Calculations with PBEsol, run in ABINIT 10.8.3, are used to find the biaxial strain in the (001) plane at which Zr2SiGeO8 (I-4) has a mean nearest-neighbour distance of 1.769 Å to within 0.001 Å. The choice of setting is confined to -3, -2, -1 and 0 %.

The search starts at -3 %, which gives 1.761 Å.

The value so far is too low. Since stretching a crystal usually moves its atoms apart, the next setting is -2 %, which gives 1.769 Å. That is close enough to 1.769 Å, and the search finishes here.